I wanted to find the share of Ni replaced by Ru at which NiSi2 (fluorite) had a density of states near the Fermi level of 0.480 states/eV per atom, to within 0.020 states/eV per atom, and ran PBEsol calculations in GPAW to find it. The calculations could only be run at 0, 50, 75 and 100 %.

The starting point was 0 %, and the run there gave 0.269 states/eV per atom. The result from the first run, made at an end setting, was too low. Because no setting existed past that end, the search could only continue in one direction, and 75 % gave 0.474 states/eV per atom. With that run inside the tolerance, the search was complete after two runs.